Finding the biaxial strain in the (010) plane at which Al3GaIn2As6 (Cm) reaches a target volume per atom

We wanted to find the biaxial strain in the (010) plane at which the volume per atom of Al3GaIn2As6 (Cm) came to 25.057 Å³, within 0.050 Å³, and answered this with PBE calculations in VASP. Calculations were limited to the settings -1, 0, +1 and +2 %.

A first run was made at 0 %. It gave 25.422 Å³. The result so far was too high. Since stretching a crystal usually gives it more volume, the next run used −1 %, which gave 25.070 Å³. This fell within the tolerance, so the search was complete after two runs.